Matching a wanted formation energy within crystals of space group P2_1

The search covers 9 crystals of space group P2_1. Target: a formation energy of 0.363 eV/atom, within 0.080 eV/atom. Each candidate is calculated in turn, with PBE in ABINIT. The mean atomic mass of all candidates is already at hand:

| candidate | mean atomic mass (u) |
|---|---|
| SiGeO4 | 27.45 |
| Fe2BSb | 61.06 |
| GaRu2P | 75.71 |
| GaOs2P | 120.29 |
| Ru2BSb | 83.68 |
| Os2BSb | 128.26 |
| SiCO4 | 17.35 |
| AlCo2Bi | 88.46 |
| GaFe2P | 53.10 |

Earlier results for crystals of space group P2_1 show a trend. Those with a higher mean atomic mass mostly have a higher formation energy. This guides the choice. SiGeO4 is calculated first. It gives -2.140 eV/atom. That is too low. The next candidate has a higher mean atomic mass: Os2BSb, at 128.26 u. It gives 0.390 eV/atom. This crystal meets the target of 0.363 eV/atom. The search stops.